The goal is to find, among 11 crystals of space group P3m1 that contain nitrogen, one with a shear modulus of 59 GPa to within 4 GPa. We compute the shear modulus candidate by candidate, using MACE-MPA-0 in MACE. Earlier calculations have the volume per atom for all the candidates, listed below.

| candidate | volume per atom (Å³) |
|---|---|
| B5SbN6 | 7.3 |
| Ti3Al2MoN2 | 13.1 |
| WMo7N8 | 9.9 |
| Zr3Al2MoN2 | 15.7 |
| In3AsPN | 23.6 |
| Al2GaP2N | 17.0 |
| CrMoCN | 9.2 |
| Hf3Al2MoN2 | 15.0 |
| HfWCN | 11.2 |
| Mg4SiSn3N8 | 13.5 |
| Sc2AlGaN4 | 12.8 |

Because earlier results for crystals of space group P3m1 that contain nitrogen show a larger volume per atom mostly paired with a lower shear modulus, the volume per atom guides which candidate to try.

We start with WMo7N8, whose shear modulus comes out as 196 GPa.

That is too high, so a crystal with a larger volume per atom comes next: In3AsPN, with a volume per atom of 23.6 Å³. It gives 26 GPa.

This undershoots. The search turns to Al2GaP2N, whose volume per atom is smaller at 17.0 Å³. The result is 46 GPa.

Drawing a straight line through these two points, the target falls near a volume per atom of 12.7 Å³. Closest among the remaining crystals is Sc2AlGaN4 (12.8 Å³), which gives 58 GPa.

So the search is over, since this crystal is the one being looked for.